We look for the biaxial strain in the (100) plane that gives SnO2 (rutile) a minimum direct gap of 1.29 eV, within 0.02 eV. Each run is a PBEsol calculation in FLEUR MaX-R8.1. The crystal structures were relaxed beforehand with a different method, HSE06. Runs were possible at a fixed set of settings only. These were -2.25, -1.5, -0.75 and 0 %.

At -2.25 %, the calculation gives 1.34 eV.
With -1.5 %, the value is 1.23 eV. This setting comes next because the first run, at one end of the range, gave a value that was too high. Only one side was left to try.
No setting hits the target. -2.25 % and -1.5 % sit next to each other, and their results bracket 1.29 eV. Both miss by more than the tolerance allows. -2.25 % comes closest, at 1.34 eV. Drawing a straight line between them puts the target near -1.91 %.